A worked example: pressure and the volume per atom of HfTiO4 (P-4m2)

Here we search for one setting. What pressure brings the volume per atom of HfTiO4 (P-4m2) to 10.015 Å³? We accept any result within 0.040 Å³. The runs use MACE 0.3.16 with MACE-MPA-0. Our choice is limited to 0, 3, 6 and 12 GPa. Any other setting is outside what we can compute.

The first run is at 0 GPa. It gives 10.711 Å³. We are too high at the moment. Recall that pressure lowers the volume per atom. This points us to 6 GPa, which gives 10.305 Å³. Draw a straight line through the last two runs. It reaches the target at about 10.3 GPa. The nearest available setting is 12 GPa. It gives 9.989 Å³. This is close enough to the target of 10.015 Å³. We stop here.